### Locating the biaxial strain in the (001) plane that gives BiSbO4 (P2_1/c) a chosen volume per atom

Target: a volume per atom of 14.69 Å³ for BiSbO4 (P2_1/c), within 0.02 Å³. The setting varied is biaxial strain in the (001) plane, and each run uses SevenNet-l3i5+D3(BJ) in SevenNet 0.13.0. The available settings are limited to -4.5, -3, -1.5 and 0 %.

Starting at 0 % gives 14.77 Å³.
So far the value is too high. It is known that stretching a crystal usually gives it more volume. Accordingly, -3 % is tried next and gives 14.53 Å³.
The straight line through the two most recent runs meets the target at about -1.0 %. At -1.5 %, the nearest setting, the result is 14.70 Å³.
The result is close enough to the target, and no further runs are needed.